## Selection from crystals with the wurtzite structure by band gap

Which of 13 crystals with the wurtzite structure has a band gap of 1.5 eV, within 0.2 eV? We calculate the band gap one candidate at a time with r2SCAN in VASP. Prior relaxation of the structures used PBEsol. For all candidates, the mean atomic mass is available beforehand:

| candidate | mean atomic mass (u) |
|---|---|
| LuSe | 127.0 |
| AlSb | 74.4 |
| AlN | 20.5 |
| MoN | 55.0 |
| SiGe | 50.4 |
| TaN | 97.5 |
| InAs | 94.9 |
| CdSe | 95.7 |
| BP | 20.9 |
| LiCl | 21.2 |
| CdS | 72.2 |
| WN | 98.9 |
| CdO | 64.2 |

Among crystals with the wurtzite structure, previous calculations indicate that those with a higher mean atomic mass tend to have a smaller band gap. The search uses this trend.

1. The first candidate is WN, with a band gap of 0.0 eV.
2. The value is too low. Next comes AlSb, with a lower mean atomic mass of 74.4 u, giving 1.4 eV.

This crystal meets the target of 1.5 eV within the tolerance, so the search stops here.